Target mean nearest-neighbour distance search across crystals with the wurtzite structure

Which of 11 crystals with the wurtzite structure reaches a mean nearest-neighbour distance of 1.95 Å, within 0.03 Å? We compute candidates one by one using r2SCAN in VASP. We already have the mean atomic mass of each candidate, listed here:

| candidate | mean atomic mass (u) |
|---|---|
| BP | 20.9 |
| AlAs | 51.0 |
| PtS | 113.6 |
| InSb | 118.3 |
| AgH | 54.4 |
| CuF | 41.3 |
| GaP | 50.3 |
| CuI | 95.2 |
| TaP | 106.0 |
| ZrC | 51.6 |
| BN | 12.4 |

The choice follows a trend from earlier results: in crystals with the wurtzite structure, the mean atomic mass and mean nearest-neighbour distance mostly rise together, so a higher mean atomic mass points to a larger mean nearest-neighbour distance. First candidate: GaP. Its mean nearest-neighbour distance comes out at 2.36 Å. The result lies above the target. Next is BP, whose mean atomic mass is lower (20.9 u), and it yields 1.96 Å. This crystal fits 1.95 Å, so the search closes after two runs.